A crystal with an effective electron mass of 0.162 mₑ, within 0.010 mₑ, is sought among 12 crystals of four elements. One candidate at a time is calculated with PBEsol in GPAW 26.7.0.

For each candidate, the minimum direct gap has been calculated before. These values are summarised in the table that follows.

| candidate | structure | minimum direct gap (eV) |
|---|---|---|
| Cs2SnPbBr6 | P4/m | 0.9 |
| Zn2SiSnO6 | R3 | 2.5 |
| HfAl2PbO6 | P4/mmm | 2.9 |
| MgAg2SiTe4 | I-4 | 0.8 |
| MgPb2TeSe2 | P-3m1 | 0.7 |
| K2Ca2BrCl5 | Cmmm | 4.5 |
| LiAlCd2Te4 | I-42m | 1.6 |
| Mg2HgSeS2 | Imm2 | 1.4 |
| LaYSc2O6 | R32 | 3.9 |
| Mg3Cd5SeS7 | P3m1 | 1.1 |
| Mg4HfSnO8 | P2/m | 3.5 |
| BaHfSO2 | P4/mmm | 2.3 |

We rely on a trend found in earlier results for crystals of four elements. A larger minimum direct gap there mostly comes with a larger effective electron mass. This trend informs which candidate to try.

The first calculation, for Mg2HgSeS2, gives 0.179 mₑ.

This result is too high, so the next candidate should have a smaller minimum direct gap. It is Mg3Cd5SeS7, with a minimum direct gap of 1.1 eV, and gives 0.162 mₑ.

This crystal is the one that was sought. Its value matches the target of 0.162 mₑ within the tolerance.